Locating a prescribed minimum optical phonon frequency within a set of crystals of space group Pm that contain arsenic

Out of 13 crystals of space group Pm that contain arsenic, one is sought whose minimum optical phonon frequency equals 20.04 cm⁻¹ within 2.00 cm⁻¹. The minimum optical phonon frequency is computed candidate by candidate with SevenNet-0 in SevenNet. For each candidate, earlier calculations provide the bulk modulus. They are summarised below.

\begin{tabular}{lr}
\hline
candidate & bulk modulus (GPa) \\
\hline
Ga8Sb3As2P3 & 52.9 \\
InBSbAs & 22.3 \\
In6Sb2AsP3 & 42.4 \\
AlGa2As2P & 68.1 \\
AlGaSbAs & 49.0 \\
In8Sb3As2P3 & 40.6 \\
Al3BAs2P2 & 81.9 \\
B6Sb2AsP3 & 126.7 \\
Al6Sb2AsP3 & 69.0 \\
Ga3InSb2As2 & 42.2 \\
In8As5P3 & 46.7 \\
GaIn2BAs4 & 54.1 \\
Ga3In3SbAs5 & 45.2 \\
\hline
\end{tabular}

Among crystals of space group Pm that contain arsenic, the bulk modulus and the minimum optical phonon frequency mostly rise together, according to earlier results. The search uses this relation.

First, In8Sb3As2P3 is examined. Its minimum optical phonon frequency is 37.81 cm⁻¹. The target lies below this value. The next crystal should have a lower bulk modulus, and InBSbAs, at 22.3 GPa, is chosen. Its result is 20.45 cm⁻¹. This is the crystal that was looked for. No further candidate needs to be examined.